# The biaxial strain in the (001) plane at which SrZrSi2 (Amm2) reaches a target mean nearest-neighbour distance

At which biaxial strain in the (001) plane does the mean nearest-neighbour distance of SrZrSi2 (Amm2) reach 2.6599 Å, within 0.0007 Å? PBEsol calculations in the unnamed plane-wave code answer this. The set of possible settings consists of -0.5, 0, +0.5 and +1 % and nothing in between.

At 0 %, the first calculation yields 2.6636 Å. The current result is too high. We use the fact that stretching a crystal usually moves its atoms apart and choose -0.5 % as the next setting. This run gives 2.6595 Å. We accept this result, since it falls within the tolerance around the target 2.6599 Å. The search ends after two runs.